**Looking for the shear strain between [100] and [010] that gives MnFe2NiB2 (Fmm2) the wanted mean nearest-neighbour distance**

Looking for the shear strain between [100] and [010] that puts the mean nearest-neighbour distance of MnFe2NiB2 (Fmm2) at 2.102 Å to within 0.001 Å, using PBEsol calculations in the unnamed code. The available settings are limited to 0, +1.8, +3.6 and +5.4 %, and the answer must be sought among these.

Starting point 0 %, result 2.121 Å. Since the first run already used an extreme setting and its value was too high, the search can only move one way. +3.6 % is next and gives 2.109 Å. From a straight line through the two latest results, the target should be near +5.7 %. At +5.4 %, the closest option, the result is 2.102 Å. That is within the tolerance, so the search stops here after three runs.